Search over the share of N replaced by C for a target lattice parameter c of Sc3InN4 (I4/mmm)

At which share of N replaced by C does the lattice parameter c of Sc3InN4 (I4/mmm) come to 9.135 Å, within 0.010 Å? This is determined with PET-OMat-S in UPET 0.3.1. Calculations are available for 0, 6.25, 12.5 and 25 % only.

The first calculation, at 12.5 %, results in 9.252 Å. The value exceeds the target, but the direction of change cannot be told from a single run. A further run at 6.25 % gives 9.198 Å.

The setting is moved on in the same direction to 0 %, as the last step was too short. The result is 9.141 Å. With this, the tolerance is satisfied. In total, three runs were made.

Each run described above is listed in the table, in order of execution.

\begin{tabular}{lr}
\hline
share replaced (\%) & c (Å) \\
\hline
12.5 & 9.252 \\
6.25 & 9.198 \\
0 & 9.141 \\
\hline
\end{tabular}